What biaxial strain in the (001) plane brings the strain normal to the plane of LaAlO3 (cubic perovskite) to a target value

To find the biaxial strain in the (001) plane at which the strain normal to the plane of LaAlO3 (cubic perovskite) comes to 1.808 % (within 0.200 %), I ran SevenNet-0 calculations in SevenNet. Runs were only possible at -2, -1, +1 and +2 %, so the answer is limited to those points.

At +2 %, the first calculation comes out at -1.554 %. So far the result is too low, and a crystal that is stretched in a plane usually gets thinner across it. That points to -1 %, and running it gave 0.831 %. Linearly, the last two runs point to about -2.2 %. I used -2 %, the nearest setting, and got 1.694 %. That matches 1.808 % within tolerance, so the search is done.